Goal: find the pressure at which SnO (Cmce) has a density of 7.03 g/cm³, give or take 0.05 g/cm³. Method: HSE06+D3 in VASP. For this check, the available settings are 0, 2, 4 and 6 GPa, so the answer has to come from one of those.

First run at 0 GPa: 6.24 g/cm³.

Pressure raises the density. Given that the value is too low, 4 GPa is the sensible next setting, and it gives 7.01 g/cm³. That meets the target of 7.03 g/cm³ within the tolerance. The search is finished.